Finding the biaxial strain in the (100) plane that gives Ti3GeO8 (Cm) a set in-plane stress

At which biaxial strain in the (100) plane does the in-plane stress of Ti3GeO8 (Cm) reach 6.41 GPa, within 0.70 GPa? PET-OMat-S+D3(BJ) calculations in UPET 0.3.1 answer this. No setting other than -3, -1.5, +1.5 and +3 % can be run.

The run at +1.5 % comes first and returns 4.17 GPa.

The value so far is too low. Since more stretching needs more tensile stress, the next setting is +3 %, which gives 7.85 GPa. No setting reaches the target 6.41 GPa within the tolerance. The target lies between the results for the neighbouring settings +1.5 % and +3 %, and the closer one is +3 % with 7.85 GPa. Linear interpolation puts the target at about +2.4 %.